Calculations with PET-OMat-S in UPET 0.3.1 are used to determine the biaxial strain in the (001) plane at which Ir (fcc) reaches a density of 21.6 g/cm³, allowing a deviation of 0.1 g/cm³. Calculations are available only at -3, -1.5, 0, +1.5 and +3 %, so the answer can be given only in terms of these settings.

Starting at +3 %, the first run returns 21.2 g/cm³. The present value is too low. Given that stretching a crystal usually lowers its density, the appropriate step is towards +1.5 %, and the run at that setting returned 21.6 g/cm³. The result is thus within the tolerance, which concludes the search after two runs.